Using PBE in VASP 6.6.1, I searched for the biaxial strain in the (0001) plane at which the mean nearest-neighbour distance of RbPb2PBr2 (P-6m2) equals 3.168 Å, within a tolerance of 0.002 Å. The calculations can only be carried out at -2, -1, 0, +1 and +2 %, so the answer is limited to these settings.

I began at 0 %, which gave 3.190 Å. With the result too high, I relied on the fact that stretching a crystal usually moves its atoms apart. That points towards -1 %, which gave 3.179 Å. A linear estimate from the last two runs places the target at about -2.0 %. I ran the nearest available setting, -2 %, and obtained 3.168 Å. As this is within the tolerance, no further runs were needed. The search took three runs in total.